### Adjusting the strain along [11-20] under uniaxial stress to bring Si5Sn7 (P3m1) to a target density

Si5Sn7 (P3m1): which strain along [11-20] under uniaxial stress gives a density of 4.80 g/cm³, to within 0.01 g/cm³? Calculations with GFN1-xTB in tblite 0.8.0 should answer this. We are restricted to -2.4, -1.2, 0, +1.2 and +2.4 %. Any other setting cannot be run.

Starting at 0 % gives 4.76 g/cm³. As the value is too low and stretching a crystal usually lowers its density, the search moves to -1.2 %. This gives 4.80 g/cm³. That meets the target of 4.80 g/cm³ within tolerance. No further runs needed.